Finding the pressure at which Si2GeCO8 (P3) reaches a set effective electron mass

Question: which pressure gives Si2GeCO8 (P3) an effective electron mass of 0.76 mₑ, within 0.01 mₑ? It is answered by runs with PBE in VASP. At settings other than 0, 5, 10 and 15 GPa, no runs are possible.

Starting at 0 GPa, the result is 0.82 mₑ.
At the outermost setting the value was already too high. The remaining settings therefore all lie on one side, and 5 GPa comes next, giving 0.76 mₑ.
Since this lies within the tolerance of the target value, no further runs are needed.